Mean nearest-neighbour distance of Ti2WMoCN (Imm2) as a function of biaxial strain in the (001) plane

The aim is to find the biaxial strain in the (001) plane for which Ti2WMoCN (Imm2) has a mean nearest-neighbour distance of 2.065 Å, to within 0.001 Å. Calculations with SevenNet-l3i5, carried out in SevenNet, serve this purpose. Calculations can be performed only at the following settings: 0, +0.5, +1 and +1.5 %.

An initial calculation at 0 % yields 2.076 Å. At the limit of the range the value obtained was higher than required. The search therefore moves inward to +0.5 %, for which the calculation gives 2.071 Å. A linear estimate based on the last two results places the target near +1.10 %. The run is therefore made at +1 %, the closest available setting, and yields 2.065 Å. The result is therefore close enough to the target of 2.065 Å, and the search ends after three runs.